Adjusting the volume per atom of Ag2AuBi2 (Cmce) by varying the pressure

The question here is which pressure gives Ag2AuBi2 (Cmce) a volume per atom of 23.6 Å³, to within 0.1 Å³. Calculations with r2SCAN, run in VASP, are used to answer it. We can perform runs at 0, 0.5, 1 and 2 GPa, but at no other settings.

Starting at 2 GPa, the result is 22.9 Å³. So far the result is too low. It is known that pressure lowers the volume per atom. The search therefore continues with 0.5 GPa, and the calculation returns 23.4 Å³. Assuming a straight-line dependence through the last two runs, the target would be met at about -0.10 GPa. At 0 GPa, the nearest available setting, the result is 23.6 Å³. With this the target of 23.6 Å³ is met within the tolerance, and the search is complete.